We want to find, among 8 crystals that contain calcium, a crystal with a volume per atom of 28.265 Å³, allowing 0.800 Å³ either way. The volume per atom is calculated one candidate after another with SevenNet-0 in SevenNet.

The table below gives the mean atomic mass of each candidate, which is known in advance.

```
candidate           mean atomic mass (u)
Ca3LaTa3O12 (R3m)                   52.3
CaAlSnBO6 (R3)                      29.3
SrCaTi2O6 (I4mm)                    31.9
Ca3GeO (Imma)                       41.8
CaInAsSe (R3m)                      77.2
SrCa3 (Cu3Au type)                  52.0
BaCaRu2O6 (P4/mmm)                  47.6
Ca2SnPbO6 (P4/mmm)                  50.2
```

To guide the choice, we use what earlier results for crystals that contain calcium show, namely that a higher mean atomic mass usually comes with a larger volume per atom.

First we calculate BaCaRu2O6 and obtain a volume per atom of 12.761 Å³. We are below the target and therefore move to a higher mean atomic mass. For CaInAsSe, at 77.2 u, we find 32.919 Å³. We are above the target and therefore move to a lower mean atomic mass. For Ca3LaTa3O12, at 52.3 u, we find 13.028 Å³. We now check whether any candidate remains worth computing. The results collected so far, interpreted through the rule that guided the search, indicate that the wanted crystal has a mean atomic mass between 52.3 u and 77.2 u. Among the untried candidates there is none with a mean atomic mass in that range, so the search for 28.265 Å³ ends here after three runs. The closest value we reached was 32.919 Å³, belonging to CaInAsSe.